Dependence of the minimum direct gap of CdO (rock salt) on thickness of a film with (001) faces

We searched for the thickness of a film with (001) faces at which the minimum direct gap of CdO (rock salt) equals 2.43 eV to within 0.01 eV. All runs used HSE06 as implemented in VASP. Before these calculations, the structures were relaxed with r2SCAN, which is a different method. Runs can be performed at 7.1, 9.4, 11.8 and 14.1 Å, and at no other setting.

A first calculation at 14.1 Å yielded 2.32 eV.

The search began at an extreme setting. That run gave a value below the target. All remaining candidates therefore lie on one side. The next run, at 9.4 Å, gives 2.38 eV.

Since the last step moved toward the target without reaching it, we went on to 7.1 Å. This gave 2.43 eV.

This meets the tolerance. In total, the search required three runs.